**Searching crystals that contain calcium for a target minimum direct gap**

Here the question is which of 10 crystals that contain calcium gives a minimum direct gap of 8.85 eV. A deviation of 0.20 eV is allowed. The minimum direct gap is calculated candidate by candidate, using HSE06@PBE in GPAW. A separate method was used for the structures. They were relaxed with PBE first.

The table lists the mean atomic mass of each candidate. These values are already known.

```
candidate           mean atomic mass (u)
SrCaF4 (P4/mmm)                     33.9
SrCa2F6 (Immm)                      31.3
Ba3CaF8 (Pm-3m)                     50.3
CaPbSe2 (P4/mmm)                   101.3
CaZrAl2O6 (P4/mmm)                  28.1
CaZrO3 (R-3)                        35.9
Sr3CaPtO6 (R-3c)                    54.0
SrCaHf2O6 (Amm2)                    58.1
CaCO3 (Ama2)                        20.0
CaPtB2O6 (R-3)                      35.3
```

For crystals that contain calcium, earlier results link two properties. When the mean atomic mass is higher, the minimum direct gap is mostly smaller. The search follows this trend.

The first candidate is SrCa2F6. Its minimum direct gap comes out at 9.15 eV. Too high. The next candidate needs a higher mean atomic mass. That is SrCaF4, at 33.9 u. Its result is 8.91 eV. This is the crystal we were looking for.